This example searches among 10 films that contain carbon. The goal is an ionisation energy of 3.807 eV, within 0.100 eV. Each run calculates one candidate with PBEsol in CP2K 2026.2. The crystal structures were relaxed beforehand with r2SCAN.

Start with what is known. Earlier calculations give the following band gaps for the candidates.

| candidate | crystal structure | film | band gap (eV) |
|---|---|---|---|
| Li2CN2(100) | I4/mmm | 3.7 Å | 3.741 |
| YCN(010) | C2/m | 9.3 Å | 0.342 |
| LiBC(11-20) | P6_3/mmc | 4.1 Å | 0.283 |
| HfSiC2(11-20) | R3m | 9.9 Å | 0.801 |
| Si2GeSnC2(100) | I-4m2 | 3.5 Å | 0.425 |
| Ba2Li2CS(11-20) | P-6m2 | 6.2 Å | 0.279 |
| HfSi2C3(110) | Cmc2_1 | 9.9 Å | 0.715 |
| BaMgC2O6(11-20) | R-3m | 10.1 Å | 3.795 |
| KSeCN(010) | Pbcm | 10.0 Å | 3.564 |
| RbSrCO3F(11-20) | P-6m2 | 13.2 Å | 3.633 |

Among films that contain carbon, a larger band gap mostly goes with a higher ionisation energy. This is known from earlier results, and it guides our choice.

1. Start with RbSrCO3F(11-20). Its ionisation energy is 5.229 eV.
2. This is too high. So we pick a crystal with a smaller band gap: HfSiC2(11-20), with 0.801 eV. It gives 3.753 eV.

So this is the crystal we wanted. The search took two runs.